The aim is to locate the pressure for which the lattice parameter c of Ga2BiAs (P-4m2) comes to 3.1659 Å within 0.0020 Å, using optB86b-vdW in VASP 6.6.1. We can run the calculation at 0, 0.5, 1, 1.5 and 2 GPa and at no other setting.

The search begins at 0 GPa, which gives 3.2008 Å. At this point the result is too high. We know that pressure usually shortens the lattice parameters, so the search moves to 1 GPa, and that run gives 3.1773 Å.

From a straight line through the last two runs, the target should be met at around 1.49 GPa. The closest setting is 1.5 GPa, and it gives 3.1654 Å. That meets the target within the tolerance, so we can stop here.

For reference, here are all the runs described above, in the order I made them:

| pressure (GPa) | c (Å) |
|---|---|
| 0 | 3.2008 |
| 1 | 3.1773 |
| 1.5 | 3.1654 |